At what strain along [100] under uniaxial stress does the minimum optical phonon frequency of Si2GeO6 (C2) reach 138.5 cm⁻¹, within 1.0 cm⁻¹? Calculations with rigid-ion Morse in LAMMPS 22 Jul 2025 answer this question. Runs are possible at 0, +1, +2 and +3 % and at no other setting.

A first calculation at +3 % gives 113.8 cm⁻¹. With the first run at the edge of the range and its value too low, one side of the range is closed. The next run is at +2 %. Its value is 122.0 cm⁻¹. The last two runs define a straight line. It meets the target at roughly 0.0 %, so the next run is at 0 %. The value is 138.1 cm⁻¹. This value is close enough to the target of 138.5 cm⁻¹. No further run is needed.